# Picking from crystals that contain zinc a crystal with the right band gap

The question was which of 9 crystals that contain zinc has a band gap of 0.307 eV, to within 0.060 eV. I calculated the band gap for one candidate at a time with revPBE+D3(BJ) in SIESTA.

For each candidate, the formation energy is known from earlier work, and I've listed it below.

```
candidate           formation energy (eV/atom)
CaZn2As2 (P-3m1)                       -0.6179
ZnAu2O4 (I4_1/amd)                     -0.1917
ZnSiN2 (Pna2_1)                        -0.9915
ZnCd2Te2Se (P3m1)                      -0.2620
ZnHg4Te4Se (R3m)                       -0.1145
Zn3Se2S (I-4m2)                        -0.6034
ZnSiN2 (R3m)                           -0.6578
ZnGeN2 (Pna2_1)                        -0.3434
ZnSnN2 (Pna2_1)                        -0.1251
```

Earlier results for crystals that contain zinc show that those with a higher formation energy mostly have a smaller band gap, and I used that to guide the choice. The search began with ZnCd2Te2Se, giving 0.701 eV. Since the result is above the target, I picked ZnSnN2, whose formation energy is higher, at -0.1251 eV/atom. It came out at 0.342 eV. So this is the crystal in question, and the search ended after two runs.